### A target work function among sheets that contain niobium

The aim was to find, among 11 sheets that contain niobium, one whose work function is 5.488 eV to within 0.060 eV, calculating candidates one after another with PBE in CP2K.

For each candidate the mean nearest-neighbour distance is already known from earlier calculations:

```
candidate,mean nearest-neighbour distance (Å)
NbVO4,1.9672
Nb2PdSe2S4,2.4542
Ta2Nb2Te4SeS3,2.5828
TaNbPdS6,2.4219
HfNbS4,2.5150
TaNbSb2S8,2.4981
NbMoSe4,2.5720
NbFeSe4,2.4632
Nb2SnSe6,2.6660
Nb2SnTe6,2.8769
Nb2SnS6,2.5301
```

Among sheets that contain niobium, a larger mean nearest-neighbour distance has mostly gone with a smaller work function in earlier results, and this guides which candidate to try. A first calculation for Nb2SnSe6 yields a work function of 5.412 eV. Too low, so a smaller mean nearest-neighbour distance was needed next. NbMoSe4, with a mean nearest-neighbour distance of 2.5720 Å, yields 5.454 eV. This is within the tolerance, so the crystal sought has been found after two runs.